# Searching crystals that contain silicon for a chosen band gap

Task: among 12 crystals that contain silicon, find one whose band gap is 5.01 eV, within 0.20 eV. The band gap comes from GFN1-xTB calculations in tblite 0.8.0, done one at a time. Relaxation of the structures was done earlier, using PBE. The known mean atomic masses of the candidates are listed below.

| candidate | mean atomic mass (u) |
|---|---|
| Si6Ge9Sn (P3m1) | 59 |
| Si10GeSn (Cm) | 39 |
| Si6GeC7 (R3m) | 23 |
| Si2Ge7Sn (R3m) | 68 |
| Si3Ge2 (R3m) | 46 |
| HfSi4C5 (R3m) | 35 |
| Si5GeN8 (I-4) | 23 |
| TaSi7C8 (P3m1) | 30 |
| Si6Ge (R3m) | 34 |
| Si7GeC8 (P3m1) | 23 |
| Si5Ge5Sn2C2 (R3m) | 55 |
| Si3N4 (P31c) | 20 |

In crystals that contain silicon, as earlier results show, the band gap mostly falls as the mean atomic mass rises: a higher mean atomic mass goes with a smaller band gap. This guides the search. For a start, Si3Ge2 is taken. Its band gap is 0.21 eV. The result is below the target. A crystal with a lower mean atomic mass is next, Si3N4 at 20 u, and it gives 5.10 eV. That settles it: this is the crystal that was looked for.